**Screening point defects in crystals that contain silicon by maximum gap near the Fermi level**

The task: find one of 11 point defects in crystals that contain silicon whose maximum gap near the Fermi level is 2.449 eV, within 0.090 eV. We calculate candidates one by one with PBE+D3(BJ) in VASP. Earlier work gives us the distance to the site's neighbours for all candidates. The table collects them.

```
candidate  crystal structure                      defect  mean distance to neighbours (Å)
SiPCl                     Cc  Te-doped, cell of 30 atoms                           2.4904
SiSeS                   P3m1  Sb-doped, cell of 27 atoms                           2.6059
SiO2                  I4/mcm  Ge-doped, cell of 24 atoms                           1.7974
GeSiC2                 P-6m2  As-doped, cell of 36 atoms                           2.2815
Hg2SiO4                 Fddd  Al-doped, cell of 28 atoms                           1.7800
SiSe2                   Ibam                    6.25% Cl                           2.3403
SiS2                    Ibam  As-doped, cell of 36 atoms                           2.3553
ZnAl2SiO6              P-3m1  Ga-doped, cell of 40 atoms                           2.0373
Si3N4                 P6_3/m                     6.25% C                           1.8123
MgAl2SiO6              P-3m1  Au-doped, cell of 40 atoms                           2.2161
Si5SnC6                   R3                      20% In                           2.1618
```

The choice follows a trend from earlier results for point defects in crystals that contain silicon: a larger distance to the site's neighbours mostly comes with a smaller maximum gap near the Fermi level.

1. Candidate one is Te-doped SiPCl. The calculation gives 0.426 eV.
2. The result lies below the target. The next candidate needs a smaller distance to the site's neighbours. We take Ga-doped ZnAl2SiO6 (2.0373 Å) and get 2.420 eV.

Ga-doped ZnAl2SiO6 gives 2.420 eV, which meets the target of 2.449 eV. We stop after two runs.